Calculations with PBE+D3(BJ) in the unnamed plane-wave code are used to find the pressure at which the lattice parameter a of MgZnSn2O4 (P4/nmm) equals 3.8534 Å to within 0.0020 Å. Only the settings 0, 1, 2, 3 and 4 GPa were available for the runs.

First, 0 GPa is tried, giving 3.8797 Å. It is known that pressure usually shortens the lattice parameters. With the present value too high, the next run therefore uses 1 GPa, which yields 3.8659 Å.

According to a linear estimate from the last two runs, the target lies near 1.9 GPa. The closest available setting, 2 GPa, gives 3.8531 Å. This is within the tolerance, so the search ends here.